### Tuning the volume per atom of AlBi3O6 (R3) through the share of Bi replaced by Ga

The aim of this part of the work was to locate the share of Bi replaced by Ga for which the volume per atom of AlBi3O6 (R3) equals 9.72 Å³ within a tolerance of 0.20 Å³. The calculations were carried out with PBE in VASP. Since runs are possible only at 0, 33.3, 83.3 and 100 %, the answer is restricted to these values.

At 83.3 %, the initial run gives 10.51 Å³.

The result lies above the target. Because one run alone does not indicate the direction of change, we carried out a second calculation at 0 %, which yields 14.63 Å³.

A straight line through the last two results reaches the target at about 99 %. The nearest available setting is 100 %, which gives 9.75 Å³.

The result is thus within the tolerance, and the search concluded after three runs in total.